# Determination of the biaxial strain in the (001) plane yielding a specified mean nearest-neighbour distance for ZnS (zinc blende)

The question is at which biaxial strain in the (001) plane the mean nearest-neighbour distance of ZnS (zinc blende) comes to 2.3486 Å, within 0.0020 Å. It was answered by calculations with PET-OMat-S using UPET. Only the values -1.5, 0, +1.5 and +3 % can be sampled in the calculations.

Initially, a value of 2.3587 Å was obtained at 0 %.

Because stretching a crystal usually moves its atoms apart, a value that is too high indicates on which side the next setting should lie. Accordingly, -1.5 % was tried, with a result of 2.3485 Å.

The value agrees with the target of 2.3486 Å within the tolerance, and the search was therefore stopped after two runs.